# A target formation energy among crystals that contain gallium

Among 12 crystals that contain gallium, I looked for one with a formation energy of −0.49 eV/atom, within 0.06 eV/atom. I calculated the formation energy with PBEsol in VASP 6.6.1, one candidate at a time. The table below lists the volume per atom of each candidate, taken from earlier calculations.

<table>
<tr><th>candidate</th><th>structure</th><th>volume per atom (Å³)</th></tr>
<tr><td>AlGa5As4P2</td><td>R3</td><td>21.81</td></tr>
<tr><td>AlGaIn4As6</td><td>Cm</td><td>26.28</td></tr>
<tr><td>Sc2GaInN4</td><td>R-3m</td><td>11.10</td></tr>
<tr><td>GaB4P2N3</td><td>R3m</td><td>9.30</td></tr>
<tr><td>AlGa2Sb3</td><td>Imm2</td><td>28.82</td></tr>
<tr><td>Al2GaBi3</td><td>P3m1</td><td>31.92</td></tr>
<tr><td>Al2Ga2AsN3</td><td>Fmm2</td><td>13.25</td></tr>
<tr><td>AlGa3O6</td><td>R3</td><td>9.43</td></tr>
<tr><td>Ga2InTl3C3</td><td>P-62m</td><td>18.70</td></tr>
<tr><td>Cs2GaAuCl6</td><td>Fm-3m</td><td>26.04</td></tr>
<tr><td>GaBi</td><td>P4/nmm</td><td>25.65</td></tr>
<tr><td>LaGa3</td><td>Cu3Au type</td><td>21.22</td></tr>
</table>

In my earlier results for crystals that contain gallium, those with a larger volume per atom mostly also have a higher formation energy. I used this to guide the choice, but only within crystals that contain gallium.

The first candidate was AlGa2Sb3. Its formation energy came out as −0.11 eV/atom. Too high. I picked GaBi next, with a smaller volume per atom of 25.65 Å³, and obtained 0.04 eV/atom. The result for GaBi moved away from the target, against the rule of thumb, so the volume per atom is not all that counts here. I carried on with the search regardless. Since the result was too high, the next candidate needed a smaller volume per atom. I chose LaGa3, with 21.22 Å³, and got −0.49 eV/atom. The value is close enough to −0.49 eV/atom, so this crystal is the one I wanted, found after three runs.